**Screening crystals that contain molybdenum by density**

Among 14 crystals that contain molybdenum, one with a density of 8.53 g/cm³ is sought, within 0.30 g/cm³. The candidates are calculated one by one with r2SCAN in VASP. Below is the mean atomic mass of each candidate, known before the search.

```
candidate          mean atomic mass (u)
Hf3TiMo8 (P-4m2)                    113
ZrWMoN3 (Cmc2_1)                     69
WMoO6 (P4/nmm)                       47
HfTaMo2 (P4/mmm)                    138
Ti3Mo5N8 (Pmm2)                      46
Ba2WMoO8 (I-4)                       57
AgPtW3Mo3 (Pmmm)                    143
TaMo2CN2 (P3m1)                      69
HfTaMoC3 (P3m1)                      82
Sr2WMoO6 (Fm-3m)                     55
TiRuMo2N2 (Imm2)                     61
Nb3Al2Mo3 (Pmm2)                     78
Mo3C (Pnma)                          75
TiNb2Mo3N6 (P3m1)                    50
```

The choice of candidate relies on earlier results for crystals that contain molybdenum. In those results, the density is mostly higher where the mean atomic mass is higher.

The first candidate is AgPtW3Mo3. Its density comes out as 15.11 g/cm³.

The value is too high. The next crystal, ZrWMoN3, has a lower mean atomic mass of 69 u. The result is 10.59 g/cm³.

The value exceeds the target. The search moves to a lower mean atomic mass. Ti3Mo5N8 has 46 u and gives 7.73 g/cm³.

From a straight line through the last two results, the mean atomic mass should be about 52 u. TiNb2Mo3N6, with 50 u, is the nearest one left. It gives 8.20 g/cm³.

The result is below the target. The next candidate should have a higher mean atomic mass. That is Sr2WMoO6, at 55 u, which gives 7.09 g/cm³.

This goes against the rule of thumb. Sr2WMoO6 moved the result away from the target. Factors other than the mean atomic mass play a part. Since the result falls short of the target, the next choice is TiRuMo2N2, whose mean atomic mass of 61 u is higher. It yields 8.67 g/cm³.

This crystal meets the target. No further candidates were checked.